## Finding the pressure that gives CsRbPtCl6 (F-43m) a chosen effective hole mass

We ask at which pressure the effective hole mass of CsRbPtCl6 (F-43m) reaches 2.31 mₑ within 0.03 mₑ, and answer this with PBEsol calculations in GPAW 26.7.0. We compute this quantity only at 0, 2, 4 and 8 GPa.

At 0 GPa, the calculation yields 2.94 mₑ. Because the first run sits at an extreme setting and its value exceeds the target, every remaining candidate lies on one side. The next run uses 2 GPa and yields 2.62 mₑ. A linear estimate from the last two runs puts the target near 3.9 GPa, so we run at 4 GPa, the closest available setting, and obtain 2.48 mₑ. A straight line through the last two runs reaches the target at about 6.4 GPa. The nearest available setting, 8 GPa, gives 2.32 mₑ. The result meets the tolerance, and no further runs are needed.

The complete set of runs, in the order we ran them, is as follows.

```
pressure (GPa)  hole mass (mₑ)
0                         2.94
2                         2.62
4                         2.48
8                         2.32
```